Which of 13 crystals that contain cadmium has a formation energy of -0.39 eV/atom? A deviation of up to 0.06 eV/atom is accepted. The formation energy is computed with SevenNet-0+D3(BJ) in SevenNet 0.13.0, for one crystal after another. The following table lists the mean atomic mass of the candidates, which is already known.

\begin{tabular}{lr}
\hline
candidate & mean atomic mass (u) \\
\hline
Cd2PCl (P3m1) & 73 \\
MgCdSn2O6 (R3) & 47 \\
Be4CdSe5 (I-4m2) & 54 \\
MgZn2CdO4 (P3m1) & 41 \\
Cd4TeSe3 (P3m1) & 102 \\
CaCdCl4 (C2/m) & 49 \\
Cd2H2BrClO2 (P3m1) & 47 \\
ZnCdTe2 (Cm) & 108 \\
TaCdSbO6 (F-43m) & 57 \\
Zr2Cd2P3Cl3 (C2/m) & 61 \\
CdCO3 (R-3c) & 34 \\
CdHg4Se5 (I-4m2) & 131 \\
ZnCd2HgTe4 (Cm) & 125 \\
\hline
\end{tabular}

In earlier results for crystals that contain cadmium, the mean atomic mass and the formation energy mostly rise together. Candidates with a higher mean atomic mass are therefore expected to have a higher formation energy. This guides the choice.

The first calculation is for CdHg4Se5. The formation energy is -0.26 eV/atom.

The value exceeds the target. A crystal with a lower mean atomic mass is chosen next: ZnCd2HgTe4, at 125 u. It gives -0.30 eV/atom.

The last two results define a straight line in mean atomic mass. This line meets the target near 111 u. ZnCdTe2 is nearest to that, at 108 u, and gives -0.38 eV/atom.

The sought crystal has been found. No further candidates are checked.